Calculations with PET-OMat-S, performed with UPET, are used to establish at which biaxial strain in the (10-10) plane the volume per atom of Cs2Zn2Br3Cl3 (P-6m2) comes to 31.90 Å³ within 0.10 Å³. The settings open to calculation are restricted to -1.2, 0, +1.2 and +2.4 %.

The starting point is 0 %, for which 32.11 Å³ is found.

The value obtained so far is too high. Since stretching a crystal usually gives it more volume, the next run is made at −1.2 %, which gives 31.57 Å³.

Between −1.2 % and 0 %, which are adjacent among the available settings, the result passes through the target of 31.90 Å³. Neither setting, however, gives a value within the tolerance. The nearest value, 32.11 Å³, is found at 0 %, and a straight line between the two results meets the target at about −0.5 %.